Search among crystals of two elements for a target density

Which of 11 crystals of two elements has a density of 7.502 g/cm³, within 0.200 g/cm³? The density is calculated for one candidate at a time, with PBE in VASP. Below, the mean atomic mass, already known for every candidate, is listed.

```
candidate    structure  mean atomic mass (u)
HfH5              P4mm                 30.59
In8O11              P1                 57.61
PbB           wurtzite                109.00
Al4Cu             Cmmm                 34.29
Cu3F2            P-3m1                 45.73
KZr2       cubic Laves                 73.85
PdGe3       Cu3Au type                 81.08
ZnS             P6/mmm                 48.72
MnSn2           I4/mmm                 97.45
RbBr3           I4/mmm                 81.30
CdS5            I4/mmm                 45.45
```

A trend known from earlier results for crystals of two elements was used: a higher mean atomic mass mostly goes with a higher density.

For the first candidate, Cu3F2, a value of 6.696 g/cm³ is found. The last value lies below the target. Moving to a higher mean atomic mass, ZnS (48.72 u) is calculated, and 4.836 g/cm³ is obtained. For ZnS, the value moves away from the target, which shows that the mean atomic mass is not the only factor. The search is continued nonetheless. A crystal with a higher mean atomic mass is required, as the last value is too low. PdGe3, whose mean atomic mass is 81.08 u, yields 7.598 g/cm³. The target 7.502 g/cm³ is thereby met, so this crystal was taken as the one looked for.